Using UPET 0.3.1 with PET-OMAD-S+D3(BJ), candidates among 10 crystals that contain arsenic are calculated one by one until one has a volume per atom of 21.4 Å³, within 0.2 Å³. Known mean atomic masses of the candidates:

| candidate | mean atomic mass (u) |
|---|---|
| In7Sb2As5 (R3m) | 102 |
| AlGa3In2Sb2As4 (C2) | 84 |
| BiAsTe2Se (R3m) | 124 |
| ZnSiAs2 (I-42d) | 61 |
| Ga4As3P (Pm) | 67 |
| In3As2N (Imm2) | 85 |
| In2AsP (Cm) | 84 |
| InBAsP (Pmn2_1) | 58 |
| RbZn2AsSe (I-4m2) | 74 |
| Al6GaAs6P (Imm2) | 51 |

For crystals that contain arsenic, earlier results link a higher mean atomic mass with a larger volume per atom in most cases. Candidates are picked with this in mind. Starting with In3As2N, the volume per atom comes out at 22.6 Å³. To bring the value down, AlGa3In2Sb2As4 is chosen (mean atomic mass 84 u, lower). Result: 25.6 Å³. Contrary to the guide, AlGa3In2Sb2As4 gives a result further from the target. The search goes on with the mean atomic mass as a rough pointer only. Since the value is too high, a crystal with a lower mean atomic mass is chosen next. This is InBAsP, with 58 u, and it gives 18.1 Å³. On a linear estimate, the required mean atomic mass is about 69 u. The nearest remaining crystal, Ga4As3P with 67 u, gives 21.3 Å³. This crystal fits the target, and the search ends after four runs.